Band gap of SnPbCl4 (single layer) as a function of strain along a shortest lattice vector under uniaxial stress

Target: a band gap of 2.68 eV ± 0.01 eV for SnPbCl4 (single layer). Parameter varied: strain along a shortest lattice vector under uniaxial stress. Method: r2SCAN, VASP. Structural relaxation preceded these calculations and was done with PBE. Calculations can be carried out at the following settings only: 0, +1, +2 and +4 %.

Run 1, at 0 %, gives 2.81 eV. The first run used an end setting of the range and its result was too high, so only settings on one side remain. The next is +2 %, which gives 2.74 eV.

Drawing a straight line through the two latest results puts the target near +3.7 %, so the next run is at +4 %. It gives 2.68 eV. That lies within the tolerance, and no further runs are needed.